At which pressure does the density of NaMoS3 (cubic perovskite) reach 3.469 g/cm³, give or take 0.010 g/cm³? Calculations with PBE in GPAW 26.7.0 can answer that. Only 0, 1.5, 3 and 6 GPa are available as settings for the runs.

The search opens at 0 GPa, with a result of 3.353 g/cm³.

Physics gives a clear hint here, since pressure raises the density. As the value so far is too low, the next step is 3 GPa, which yields 3.466 g/cm³.

With this result inside the tolerance, the search is complete after two runs.